Selecting from crystals of space group P3m1 by target minimum direct gap

Target: a minimum direct gap of 2.5 eV, within 0.1 eV, among 12 crystals of space group P3m1. Each candidate is calculated in turn using r2SCAN in the unnamed plane-wave code. Below is the volume per atom of each candidate, taken from earlier calculations.

<table>
<tr><th>candidate</th><th>volume per atom (Å³)</th></tr>
<tr><td>AlB2SbP2</td><td>16.8</td></tr>
<tr><td>LiInTe2</td><td>30.0</td></tr>
<tr><td>La2Lu2Y2O9</td><td>14.2</td></tr>
<tr><td>Sc2GaInN4</td><td>13.9</td></tr>
<tr><td>Al6SbAs5</td><td>23.9</td></tr>
<tr><td>AlGaIn2P4</td><td>23.0</td></tr>
<tr><td>MgHgTeSe</td><td>31.0</td></tr>
<tr><td>Ca2CdHgS4</td><td>28.3</td></tr>
<tr><td>Cd3HgTe4</td><td>35.3</td></tr>
<tr><td>YAl2Ga3N6</td><td>12.0</td></tr>
<tr><td>AlGa2InAs4</td><td>24.2</td></tr>
<tr><td>AlGaInSb3</td><td>31.1</td></tr>
</table>

The choice is guided by earlier results for crystals of space group P3m1: where the volume per atom is larger, the minimum direct gap is mostly smaller.

Starting with AlGa2InAs4, the calculated minimum direct gap is 0.7 eV.

The last result is too low, so a crystal with a smaller volume per atom comes next: YAl2Ga3N6, at 12.0 Å³. It gives 2.6 eV.

The result is close enough to the target, and the search among crystals stops here.